Screening crystals with the rock-salt structure by longitudinal speed of sound

Which of 14 crystals with the rock-salt structure has a longitudinal speed of sound of 3.7 km/s, within 0.2 km/s? We calculate the longitudinal speed of sound for one candidate at a time with PBEsol in VASP. Known values of the mean nearest-neighbour distance from earlier calculations are given for all candidates in the table below.

```
candidate  mean nearest-neighbour distance (Å)
CsCl                                     3.450
GeTe                                     2.953
HfN                                      2.245
EuS                                      2.857
YBi                                      3.118
GdSb                                     3.086
SiGe                                     2.589
SrS                                      2.989
HfB                                      2.395
SrSe                                     3.102
RbBr                                     3.424
TiP                                      2.466
ZrP                                      2.618
NbGe                                     2.599
```

For crystals with the rock-salt structure, earlier results link a larger mean nearest-neighbour distance to a lower longitudinal speed of sound in most cases. The choice of candidates follows this rule.

1. The first candidate is GeTe. Its longitudinal speed of sound comes out as 4.3 km/s.
2. This is too high, so the next candidate has a larger mean nearest-neighbour distance: SrSe, with 3.102 Å. It gives 4.3 km/s.
3. The value is too high. YBi, with a larger mean nearest-neighbour distance of 3.118 Å, comes next and gives 3.6 km/s.

With this result the target of 3.7 km/s is met, and the search among the crystals is complete.